To locate the strain along [010] under uniaxial stress at which MgZn2CdO4 (Cm) attains a band gap of 0.71 eV within 0.01 eV, we performed PBEsol calculations in GPAW at several settings. The setup permits computations at -3, -1.5, 0, +1.5 and +3 %, and no further settings are included in the series.

At 0 %, the starting point of the search, the result is 0.78 eV. This value is too high, and since a single run does not show which way to go, a second run is made at +3 %. It gives 0.84 eV. The linear estimate from the last two runs places the target at roughly -3.5 %, so the next run is made at -3 %, the nearest setting available. It gives 0.72 eV. That is close enough to the target, so the search stops at this point, having taken three runs.